Setting pressure to reach a chosen density in GaIn3Pt2 (P-4m2)

The aim is to find the pressure at which GaIn3Pt2 (P-4m2) attains a density of 10.540 g/cm³ (tolerance 0.020 g/cm³). Calculations with PBE in GPAW are used to answer this. Only the settings 0, 1.5, 3 and 4.5 GPa are accessible to the calculations.

The search begins at 0 GPa, which gives 10.372 g/cm³.

At this stage the result is too low. It is known that pressure raises the density. The search therefore moves to 1.5 GPa, where the value is 10.530 g/cm³. The value is sufficiently close to the target of 10.540 g/cm³, and the search is complete after two runs.